## Finding the pressure that gives In2Ag2Au (Aea2) a set volume per atom

Find, with PET-OMAD-S in UPET, the pressure that gives In2Ag2Au (Aea2) a volume per atom of 19.692 Å³ within 0.080 Å³. The available settings are 0, 2, 4 and 8 GPa, and no others.

A first run at 0 GPa yields 20.564 Å³.

The current value is too high. As pressure lowers the volume per atom, 2 GPa is the setting to try next. It gives 20.066 Å³.

The last two runs, joined by a straight line, point to about 3.5 GPa. At 4 GPa, the closest available, the result is 19.641 Å³.

This lies within the tolerance. Done after three runs.